Finding the thickness of a film with (11-20) faces that gives Cd2SeS (P3m1) a chosen band gap

I want to find the thickness of a film with (11-20) faces at which Cd2SeS (P3m1) has a band gap of 1.687 eV, within 0.040 eV. For this I use PBEsol in Quantum ESPRESSO. For this question I work with the settings 4.2, 6.3, 8.4 and 10.5 Å only, because those are the ones at which a run can be done.

To start, I take 6.3 Å and get 1.865 eV. The result lies above the target, and a second run is needed to find the direction. At 10.5 Å it comes out at 1.491 eV. The target lies between the results at 6.3 Å and 10.5 Å, so I try 8.4 Å, which lies between the two. It gives 1.691 eV. The result lies within the tolerance of the target, so I am done after three runs.